Setting the lattice parameter c of Ni4B3 (Pnma) through the pressure

Search over pressure for Ni4B3 (Pnma), target lattice parameter c 6.444 Å within 0.004 Å, using PET-OMAD-S in UPET. The settings are limited to 0, 3, 6 and 9 GPa.

Start at 0 GPa, giving 6.469 Å. The value is too high. Since pressure usually shortens the lattice parameters, the next setting is 6 GPa, which gives 6.421 Å. A straight line through the last two runs reaches the target near 3.1 GPa. The nearest available setting is 3 GPa, which gives 6.445 Å. That meets the target of 6.444 Å within tolerance after three runs. Search complete.